To find where the in-plane stress of W3MoSi7Ge (I4mm) comes to -9.2 GPa, within 0.8 GPa, we vary the biaxial strain in the (110) plane and calculate each setting with SevenNet-0 in SevenNet. Each candidate setting must come from this list: -3, -1.5, +1.5 and +3 %.

The search opens at +3 % with a result of 7.7 GPa.

The current value is too high. It is known that more stretching needs more tensile stress, so the search shifts to -1.5 % and finds -4.3 GPa.

A linear estimate from the last two results points to about -3.3 %. We run the closest setting, -3 %, and get -8.9 GPa.

That is within the tolerance, so the search stops here.